Finding the biaxial strain in the (001) plane that gives Zr2HfTi2N5 (Immm) a chosen mean nearest-neighbour distance

We look for the biaxial strain in the (001) plane that gives Zr2HfTi2N5 (Immm) a mean nearest-neighbour distance of 2.1997 Å, within 0.0009 Å, using PET-OMat-S calculations in UPET 0.3.1. The available runs cover -1, -0.5, 0, +0.5 and +1 % and nothing in between.

A first run at 0 % returns 2.2035 Å. It is known that stretching a crystal usually moves its atoms apart. With the current value too high, the search moves to -1 % and obtains 2.1941 Å.

A linear estimate based on the last two runs lands at about -0.40 %, so the next run uses -0.5 %, the nearest available setting. It gives 2.1992 Å. This result falls inside the tolerance, and the search stops here.